Searching crystals that contain calcium for a target formation energy

Which of 15 crystals that contain calcium has a formation energy of -0.49 eV/atom, within 0.10 eV/atom? We calculate the formation energy one candidate at a time with PBEsol in CP2K 2026.2.

The table below lists the mean nearest-neighbour distance for each candidate, taken from earlier calculations.

| candidate | mean nearest-neighbour distance (Å) |
|---|---|
| CaAuSb (half-Heusler) | 2.92 |
| Ca3InO (Pm-3m) | 2.63 |
| SrCaZr2O6 (P4/mmm) | 2.23 |
| Ca3P2 (P-3m1) | 2.88 |
| CaMgC2O6 (R-3) | 1.49 |
| Ca2TaGaO6 (I4/m) | 2.06 |
| Ca4IBr7 (Cm) | 2.90 |
| CaLaSn6 (P4/mmm) | 3.37 |
| Ca2AuN (Cmcm) | 2.51 |
| SrCa2AsBr3 (P4/mmm) | 2.98 |
| CaGeO3 (cubic perovskite) | 2.05 |
| CaF2 (fluorite) | 2.35 |
| CsCaF3 (cubic perovskite) | 2.45 |
| CaY2Se4 (spinel) | 2.82 |
| BaCaSO (Cmcm) | 2.51 |

In earlier results for crystals that contain calcium, the ones whose mean nearest-neighbour distance is larger mostly have a formation energy that is higher, so the mean nearest-neighbour distance is a useful guide here. To start, we calculate CaAuSb and get -0.82 eV/atom. Below the target. SrCa2AsBr3 has a larger mean nearest-neighbour distance, 2.98 Å, and gives -1.85 eV/atom. The step to SrCa2AsBr3 went against expectations and away from the target. The mean nearest-neighbour distance alone does not decide the outcome, and we continue from here. To bring the value up, the search moves to a larger mean nearest-neighbour distance. With 3.37 Å, CaLaSn6 is chosen, and it gives -0.52 eV/atom. This is the crystal we were looking for, so the search stops here.